Aim: among 8 crystals that contain yttrium, find one with an effective electron mass of 0.53 mₑ, within 0.01 mₑ. Candidates are calculated one by one with PBE in Quantum ESPRESSO 7.5.

The minimum direct gap of every candidate is known from earlier calculations and listed below.

| candidate | minimum direct gap (eV) |
|---|---|
| YSc2AlN4 (P4mm) | 0.441 |
| LuY3O6 (R3) | 4.643 |
| La2YAl3O9 (Cmmm) | 3.507 |
| YAl3Ga2N6 (P3m1) | 2.234 |
| YSc2GaN4 (P4mm) | 0.502 |
| Y2Sc2InN5 (R3m) | 1.242 |
| YSc2AlIn2N6 (Cm) | 1.835 |
| Y4AlN5 (C2/m) | 1.074 |

Among crystals that contain yttrium, those whose minimum direct gap is larger have mostly shown a larger effective electron mass in earlier results. The search uses this as a guide.

First up is YSc2AlN4, at 0.24 mₑ. The result is too low. Next comes La2YAl3O9, whose minimum direct gap is larger (3.507 eV). It gives 0.53 mₑ. That matches the target of 0.53 mₑ, so this is the crystal sought, found after two runs.